Screening crystals that contain oxygen for a given maximum zone-centre phonon frequency without LO shift

Among 12 crystals that contain oxygen, one is sought whose maximum zone-centre phonon frequency without LO shift equals 706 cm⁻¹ within 20 cm⁻¹. Each candidate is calculated in turn with HSE06 in the unnamed code. The table below lists the bulk modulus of each candidate, taken from earlier calculations.

| candidate | bulk modulus (GPa) |
|---|---|
| Mg2Sc6O (Fm-3m) | 65.0 |
| Sr2MnO3 (Immm) | 96.7 |
| TiGeN2O (Cc) | 100.8 |
| Sc3ZnO (Pm-3m) | 107.1 |
| Zn2SiSnO6 (R3) | 231.9 |
| Ca2Ti2O5 (P4/mmm) | 157.1 |
| Sc2TaNbO8 (P2) | 189.7 |
| La3GaO (Pm-3m) | 72.7 |
| Y3GaO (Pm-3m) | 89.4 |
| Y2O3 (P-3m1) | 151.4 |
| Sr6SiGeO2 (P4/mmm) | 50.9 |
| NbO2 (I4_1/a) | 243.3 |

Earlier results for crystals that contain oxygen indicate that the bulk modulus and the maximum zone-centre phonon frequency without LO shift mostly rise together. Candidates with a higher bulk modulus are therefore expected to have a higher maximum zone-centre phonon frequency without LO shift.

Starting with La3GaO, the search obtains a maximum zone-centre phonon frequency without LO shift of 372 cm⁻¹. The value falls short of the target. The next choice is Ca2Ti2O5, which has a higher bulk modulus of 157.1 GPa, and the calculation gives 560 cm⁻¹. A linear estimate from the last two results suggests a bulk modulus of roughly 222.6 GPa. The closest remaining candidate is Zn2SiSnO6 (231.9 GPa), which yields 718 cm⁻¹. Since this result is within the tolerance of the target value, the search among the candidates is complete.